Which of the crystals that contain selenium has the wanted minimum direct gap

The task is to find, among 9 crystals that contain selenium, one with a minimum direct gap of 2.250 eV, to within 0.080 eV. Each candidate is calculated separately with PBE in ABINIT 10.8.3. Before these calculations, the structures had been relaxed with another method, LDA.

The table below lists each candidate with its mean atomic mass, which is known in advance.

```
candidate             mean atomic mass (u)
HgPbTeSe (P3m1)                        154
Na2Se (antifluorite)                    42
Mg6TeSe3S2 (P3m1)                       48
Li2Se (antifluorite)                    31
ScInSe3 (P6_3/mmc)                      79
Zn2TeSe (P3m1)                          84
SnPbTeSe (P3m1)                        133
Zn6TeSe3S2 (P3m1)                       68
Cd2TeSe (P3m1)                         108
```

Within crystals that contain selenium, the minimum direct gap has mostly been smaller where the mean atomic mass is higher, according to earlier results. This rule, limited to crystals that contain selenium, steers the choice of candidates.

1. We begin with Zn2TeSe. Its minimum direct gap comes out as 0.678 eV.
2. The value is too low. A lower mean atomic mass should help, so Li2Se (31 u) is next. Its result is 3.701 eV.
3. A linear estimate from the last two results places the target near a mean atomic mass of 56 u. The closest remaining candidate is Mg6TeSe3S2, at 48 u. It gives 1.643 eV.
4. A linear estimate through the last two results gives a mean atomic mass of about 43 u. Next is Na2Se, with 42 u, the closest among the remaining candidates. The result is 2.254 eV.

This is close enough to 2.250 eV, so this crystal is the answer to the search.